The question is which of 13 crystals of space group P3m1 has a maximum zone-centre phonon frequency without LO shift of 438 cm⁻¹, within 20 cm⁻¹. I calculate the maximum zone-centre phonon frequency without LO shift with PBEsol in the unnamed plane-wave code, one candidate at a time. The table below lists the mean nearest-neighbour distance of each candidate from earlier calculations.

| candidate | mean nearest-neighbour distance (Å) |
|---|---|
| GaInSbN | 2.183 |
| Al2GaP3 | 2.363 |
| Al3GaIn2N6 | 1.936 |
| In2Cu2Au | 2.588 |
| Ga5InP6 | 2.371 |
| Cu2IF | 2.218 |
| In3NiCu | 2.619 |
| GaIn3AsN3 | 2.186 |
| SiGe11 | 2.439 |
| AlGaSbN | 2.106 |
| AlGa2InAs4 | 2.474 |
| YGaP2 | 2.450 |
| Al6Ni2CuPt | 2.419 |

Earlier results for crystals of space group P3m1 show that those with a larger mean nearest-neighbour distance mostly have a lower maximum zone-centre phonon frequency without LO shift. This relation guides the choice among the candidates. The first candidate is GaIn3AsN3, with a maximum zone-centre phonon frequency without LO shift of 544 cm⁻¹. That is too high, so the next candidate should have a larger mean nearest-neighbour distance. I chose Al2GaP3, whose mean nearest-neighbour distance is 2.363 Å. It gives 441 cm⁻¹. That matches the target of 438 cm⁻¹, and the search ends after two runs.